We search 11 crystals that contain platinum for one with a Debye temperature of 359 K to within 9 K, running MACE-MPA-0 calculations in MACE 0.3.16 one candidate at a time. The table below gives the known mean atomic mass of each candidate.

```
candidate,mean atomic mass (u)
Al8CuPtIr2 (C222),71.58
Fe2Ni5Pd4Pt (Pm),85.49
PtRu5 (P-3m1),116.74
ZrPt8 (I4/mmm),183.54
Ti3PtSi4 (Amm2),56.38
PtSb2 (Pa-3),146.20
MnFeNi3Pt3 (P-4m2),109.01
TaPt4Ge (P-6m2),172.32
VPt4Ge (P-6m2),150.65
La2Al6AuPt (Cm),83.18
NiPtRu2 (Pmmm),113.98
```

Among crystals that contain platinum, a higher mean atomic mass has mostly gone with a lower Debye temperature in earlier results, which helps us decide what to try. Our first calculation is for ZrPt8, and it gives a Debye temperature of 263 K. We need to go up, so we try a lower mean atomic mass: PtSb2 at 146.20 u, which gives 247 K. The result for PtSb2 moved away from the target, against the rule of thumb, so the mean atomic mass is not all that counts. The search goes on. With the result below the target, the next choice is MnFeNi3Pt3, which has a lower mean atomic mass of 109.01 u. Its result is 365 K. This is close enough, so the search ends with this crystal after three runs.